**Selecting among crystals of space group Pmmm by shear modulus**

The search covers 9 crystals of space group Pmmm for a shear modulus of 141 GPa ± 5 GPa. Each candidate is calculated separately with PET-OMAD-S in UPET 0.3.1.

The candidates and their volumes per atom, from earlier calculations:

```
candidate  volume per atom (Å³)
HfAlB4                    9.170
Ge4Se3S                  20.888
ZrWO4F2                  15.782
Cu3TeC                   14.831
Hf2SiGe                  17.741
ZnGaCu                   15.456
Pb4Se3S                  27.767
AlGaCu                   15.909
MgScB4                    9.632
```

The choice is guided by earlier results for crystals of space group Pmmm: where the volume per atom is larger, the shear modulus is mostly lower.

First run: Pb4Se3S, giving 23 GPa. The result is below target. Next is Cu3TeC, with a smaller volume per atom of 14.831 Å³, giving 28 GPa. HfAlB4 follows, chosen for its smaller volume per atom of 9.170 Å³. Result: 143 GPa. The result lies within the tolerance, so the search stops at this crystal.